Picking one of the films with (11-20) faces that contain sulfur by its ionisation energy

I searched 15 films with (11-20) faces that contain sulfur for one with an ionisation energy of 6.0 eV, allowing 0.1 eV either way. The ionisation energy of each candidate came from a separate HSE03 calculation in VASP 6.6.1. Before these calculations, the structures were relaxed with PBEsol, which is a different method from the one used for the values here.

Previous calculations provide the band gap of all candidates, as follows:

```
candidate,crystal structure,film,band gap (eV)
Mg2SeS(11-20),R-3m,9.4 Å,1.76
Be3CdSeS3(11-20),R3m,9.0 Å,2.45
LiScS2(11-20),P-6m2,17.4 Å,2.02
CdZnS2(11-20),P3m1,3.9 Å,3.55
In2CS(11-20),P3m1,7.6 Å,1.00
Ge2SnSe2S(11-20),P3m1,5.9 Å,0.64
NaCrS2(11-20),P-3m1,7.0 Å,1.24
Cd2SnPb2S5(11-20),R3m,8.0 Å,1.84
Cd2TeS(11-20),–,"8 Å, Te at the surface",2.58
Pb4SeS3(11-20),R-3m,10.5 Å,0.33
Zn3BeSeS3(11-20),P3m1,3.7 Å,4.28
CdHgSeS(11-20),R3m,4.2 Å,2.21
CdPbSeS(11-20),R3m,4.1 Å,2.46
Pb5TeSe2S2(11-20),R-3m,4.3 Å,1.86
LiAlS2(11-20),P3m1,7.5 Å,3.51
```

The choice is guided by earlier results for films with (11-20) faces that contain sulfur: in those, a larger band gap mostly came with a higher ionisation energy.

1. For the first run I took Pb4SeS3(11-20), and the result is 4.5 eV.
2. That is too low, so the next candidate should have a larger band gap: CdPbSeS(11-20), with a band gap of 2.46 eV. It gives 5.5 eV.
3. From a linear estimate based on the last two results, a band gap of about 3.52 eV is needed. Among the remaining crystals LiAlS2(11-20), at 3.51 eV, is nearest to that. It gives 6.7 eV.
4. A straight line through the last two results puts the target at a band gap of about 2.90 eV. Of the crystals left, Cd2TeS(11-20) comes nearest (2.58 eV), and it gives 6.1 eV.

This is close enough to the target of 6.0 eV, so the search ends here, after four runs.